Finding a crystal with a wanted maximum gap near the Fermi level among zinc-doped crystals that contain arsenic

Which of these 8 zinc-doped crystals that contain arsenic reaches a maximum gap near the Fermi level of 0.218 eV, to within 0.040 eV? To find out, we run r2SCAN+rVV10 calculations in the unnamed code, one crystal after another. Here is the change in volume per atom for each candidate, as found in earlier calculations.

\begin{tabular}{lrrr}
\hline
candidate & crystal structure & defect & change in volume (\%) \\
\hline
GaAs & zinc blende & Zn-doped, cell of 32 atoms & -0.292 \\
Ga3InAs4 & Amm2 & Zn-doped, cell of 32 atoms & -1.775 \\
Al3InAs3P & Pm & Zn-doped, cell of 32 atoms & -0.307 \\
GaAlAs2 & Cm & Zn-doped, cell of 36 atoms & -0.138 \\
InAs & wurtzite & Zn-doped, cell of 48 atoms & -1.081 \\
Al8SbAs7 & C2 & Zn-doped, cell of 32 atoms & -0.223 \\
Al2Ga2As3P & R3m & Zn-doped, cell of 32 atoms & -0.162 \\
Ga2In6As7P & Pm & Zn-doped, cell of 32 atoms & -0.274 \\
\hline
\end{tabular}

Previous results for zinc-doped crystals that contain arsenic show maximum gap near the Fermi level mostly increasing with change in volume per atom, so the candidates are chosen with that in mind.

For Zn-doped Ga2In6As7P, the first candidate, we get 0.399 eV.

Too high, so we pick a candidate with a smaller change in volume per atom. Zn-doped GaAs has -0.292 % and gives 1.052 eV.

For Zn-doped GaAs, the value went the wrong way despite the rule of thumb. The change in volume per atom does not tell the whole story. We need to come down, so we try Zn-doped InAs, whose change in volume per atom of -1.081 % is smaller. The calculation gives 0.241 eV.

This crystal meets the target within the tolerance. The search took three runs in total.